We are looking among 13 crystals of three elements for one with a Young's modulus of 83.28 GPa, give or take 2.00 GPa. Each candidate is calculated separately with Stillinger-Weber in LAMMPS.

Here is the volume per atom of each candidate, as found in earlier calculations.

```
candidate  structure  volume per atom (Å³)
Hg3Te2Se        P3m1                 31.77
Hg5TeSe4        Imm2                 29.19
ZnCd2Se3        Imm2                 25.94
Cd4HgS5         Imm2                 24.89
Cd2HgS3         P3m1                 24.93
Zn2SeS           R3m                 21.43
Cd4HgS5          R3m                 24.89
Hg4TeS3        P-43m                 27.05
Zn5Hg3S8        P3m1                 21.68
Cd2SeS        Pmn2_1                 26.23
Cd5TeS4          R3m                 26.46
Cd7Se2S5         R3m                 25.63
Hg5Te3Se2        R3m                 31.40
```

Among crystals of three elements, a larger volume per atom has mostly gone with a lower Young's modulus in earlier results. That guides which candidate we try.

The first calculation, for Cd7Se2S5, gives a Young's modulus of 94.16 GPa. Too high, which points to a larger volume per atom. Cd5TeS4, at 26.46 Å³, gives 86.72 GPa. From the last two results, a straight line gives a volume per atom of about 26.84 Å³. Closest among the rest is Hg4TeS3 at 27.05 Å³, which gives 55.84 GPa. Look at the interval first. The rule and the results put the wanted volume per atom between 26.46 Å³ and 27.05 Å³. Then look at what is still untried: none of it lands in that interval. That leaves Cd5TeS4 as the closest result, at 86.72 GPa, after three runs.